Among 11 films that contain strontium, I searched for the one whose ionisation energy is 2.723 eV, with a tolerance of 0.200 eV. I calculated the ionisation energy for each candidate in turn using PBEsol in VASP.

For each candidate, the mean nearest-neighbour distance is known from earlier calculations, as shown in the following table.

| candidate | crystal structure | film | mean nearest-neighbour distance (Å) |
|---|---|---|---|
| SrZnAsF(100) | P4/nmm | 8.1 Å | 2.421 |
| BaSrHfTiO6(100) | I-4 | 5.7 Å | 2.015 |
| BaSrCuO3(010) | Imm2 | 8.1 Å | 2.111 |
| Sr3GaN3(0001) | P6_3/m | 10.7 Å | 2.183 |
| SrMg4PbC2O2(11-20) | – | 8 Å, Pb at the surface | 2.114 |
| Sr2PdO3(001) | – | 13 Å, Sr at the surface | 2.169 |
| KSr2AsI2(11-20) | P-6m2 | 6.7 Å | 3.168 |
| SrO(001) | rock salt | 10.3 Å | 2.484 |
| SrBi2O6(11-20) | P-31m | 8.4 Å | 2.112 |
| SrCaSn(010) | Pnma | 10.3 Å | 3.174 |
| SrGeTeO6(11-20) | P312 | 7.6 Å | 1.916 |

Among films that contain strontium, a larger mean nearest-neighbour distance mostly goes with a lower ionisation energy, according to earlier results. This helped me decide which candidate to try. For SrMg4PbC2O2(11-20), the first candidate, I got an ionisation energy of 3.930 eV. The value was too high. I therefore picked SrO(001), with a larger mean nearest-neighbour distance of 2.484 Å, and got 3.614 eV. This was too high, so I chose a crystal with a larger mean nearest-neighbour distance next: KSr2AsI2(11-20), whose mean nearest-neighbour distance is 3.168 Å. It gave 2.656 eV. So this is the crystal I was searching for, and I stopped at this point.